# Al3GaSb4 (P-4m2): finding the pressure that gives a chosen volume per atom

The question is which pressure gives Al3GaSb4 (P-4m2) a volume per atom of 29.29 Å³, to within 0.20 Å³. I answered it with PET-MAD-S 1.6 calculations in UPET. Runs are only available at 0, 2, 4 and 8 GPa.

First run at 4 GPa, result 27.44 Å³. The value is too low, and since pressure lowers the volume per atom, the next run uses 2 GPa. It gives 28.34 Å³. A straight line through the last two runs reaches the target at about -0.1 GPa. The nearest available setting is 0 GPa, which gives 29.40 Å³. That is within the tolerance, so the search stops here.